At which share of Hf replaced by Si does the lattice parameter c of Hf3GeO8 (C2/m) reach 4.4176 Å, within 0.0200 Å? We answer this with MACE-MPA-0+D3(BJ) calculations in MACE. Calculations are available only at 0, 33.3, 66.7 and 100 %.

At 0 %, the result is 4.7677 Å. An end setting was tried first, and its result exceeded the target. Settings on one side are left, so 33.3 % is run next, yielding 4.6019 Å. A straight line through the last two runs reaches the target at about 70 %. The nearest available setting, 66.7 %, gives 4.4160 Å. With this result within tolerance, the search for 4.4176 Å ends.

The table below lists every run in chronological order.

```
share replaced (%)	c (Å)
0	4.7677
33.3	4.6019
66.7	4.4160
```